FeNi (WC type): the strain along [1-100] under uniaxial stress that gives a mean nearest-neighbour distance of 2.473 Å within 0.002 Å is sought. Each run uses PBEsol in Quantum ESPRESSO 7.5. Runs are possible only at -2.4, -1.6, -0.8 and 0 %.

Run 1: -2.4 %, result 2.436 Å. Current result: too low. Because stretching a crystal usually moves its atoms apart, -1.6 % is the setting to try next. The run gives 2.448 Å.

Straight-line estimate: +0.07 %. Next run at 0 %, the nearest available, returns 2.472 Å. The target is met within tolerance after three runs. No further runs.

Below is each run from this entry, listed in the order it was made.

```
strain (%)  mean nearest-neighbour distance (Å)
-2.4                                      2.436
-1.6                                      2.448
0                                         2.472
```